Which of the 11 crystals of space group I-4m2 has a Grüneisen parameter within 0.020 of 0.788? I calculated the candidates in turn with PBEsol, using VASP 6.6.1.

Listed here is the shear modulus of each candidate, as obtained in earlier calculations.

| candidate | shear modulus (GPa) |
|---|---|
| AlIn4Sb5 | 22 |
| Zn2HgSe2S | 23 |
| Be2CdS3 | 40 |
| AlIn2AsP2 | 33 |
| AlIn4As5 | 28 |
| Al3SbAs2 | 35 |
| YScP2O8 | 71 |
| MgZn2Se3 | 23 |
| B3PN2 | 253 |
| Al2GaAsN2 | 56 |
| AlIn4P5 | 35 |

Earlier results for crystals of space group I-4m2 show that those with a higher shear modulus mostly also have a larger Grüneisen parameter, and this is used to guide the choice of candidates.

The calculation for AlIn4Sb5, the first candidate, gives 0.405.

That is too low, so the next candidate should have a higher shear modulus: B3PN2, at 253 GPa. It gave 0.879.

That is too high, so the next candidate should have a lower shear modulus: YScP2O8, at 71 GPa. It gave 0.957.

The rule of thumb failed for YScP2O8, whose result lies further from the target. Clearly the shear modulus is not the only influence. Since the result is above the target, I chose a crystal with a lower shear modulus, namely Zn2HgSe2S (23 GPa), which gave 0.651.

Draw a straight line through the last two points. It reaches the target at a shear modulus of roughly 44 GPa. Be2CdS3, at 40 GPa, is the closest match left. It gives 0.781.

The result agrees with 0.788, which identifies this crystal as the one sought.